## Search for a specific effective hole mass among crystals that contain tellurium

To find an effective hole mass of 0.438 mₑ, within 0.010 mₑ, among 9 crystals that contain tellurium, I ran r2SCAN calculations in VASP for one candidate after another. The crystal structures had been relaxed with PBEsol before these calculations.

The table below gives the minimum direct gap of the candidates, taken from earlier calculations.

| candidate | structure | minimum direct gap (eV) |
|---|---|---|
| AlCuTeS | I2_12_12_1 | 1.14 |
| LiIn5Te8 | C2 | 0.86 |
| MgCdTe2 | P-4m2 | 2.07 |
| Cs2TiAg2Te4 | P4_2/mcm | 1.44 |
| Mg2Cd4Te3Se3 | P3m1 | 0.97 |
| Mg2ZnCdTe4 | Cm | 2.00 |
| Ge4SnTe4S | R3m | 0.50 |
| Mg4TeSe3 | P3m1 | 2.33 |
| BiSbTe2S | Pm | 0.45 |

As a guide, earlier results for crystals that contain tellurium suggest that a larger minimum direct gap usually goes with a larger effective hole mass, and candidates are chosen on that basis.

1. Starting with Mg4TeSe3, the result is 0.546 mₑ.
2. The value is too high. Moving to a smaller minimum direct gap, the next candidate was Mg2ZnCdTe4, with 2.00 eV, and it gave 0.441 mₑ.

This crystal is accordingly the one that was being looked for, and no further candidates need to be examined.